The question here is at which biaxial strain in the (010) plane the in-plane stress of SiGe4SnPb2 (Amm2) reaches 0.984 GPa, within 0.100 GPa. We'll answer it with SevenNet-l3i5 calculations in SevenNet 0.13.0. The runs are limited to -1.5, -0.75, +0.75 and +1.5 %, with nothing in between.

First try: +0.75 %, which gives 0.529 GPa.
We know that more stretching needs more tensile stress. With the current value too low, the sensible next step is +1.5 %, and that gives 1.040 GPa.
That lands inside the tolerance around the target of 0.984 GPa, so we stop.